Candidates: 9 crystals of space group Pm. The mean nearest-neighbour distance of each is calculated in turn with GFN1-xTB in tblite until one reaches 2.3940 Å within 0.0060 Å. The candidates and their known mean atomic mass values are as follows.

```
candidate   mean atomic mass (u)
Al3GaSbAs3                 62.15
ScAl2GaP4                  36.57
Ge6SnC                     70.81
Al8As5P3                   42.71
SiGe                       50.36
TiMoS4                     45.34
AlGa3As2P2                 55.99
Si3Ge2C                    40.25
In8As5P3                   86.63
```

The choice of candidate follows a trend seen in earlier results for crystals of space group Pm. There, a higher mean atomic mass mostly comes with a larger mean nearest-neighbour distance.

Starting with AlGa3As2P2, the calculated mean nearest-neighbour distance is 2.4176 Å. The result is above the target, so the next candidate has a lower mean atomic mass: SiGe, at 50.36 u. It gives 2.4457 Å. Contrary to expectation, the result for SiGe moved away from the target. This shows that the mean atomic mass does not account for everything. The search continues from here. Since the value exceeds the target, Al8As5P3 is chosen next for its lower mean atomic mass of 42.71 u. Result: 2.3909 Å. This crystal meets the target of 2.3940 Å within tolerance. The search ends after three runs.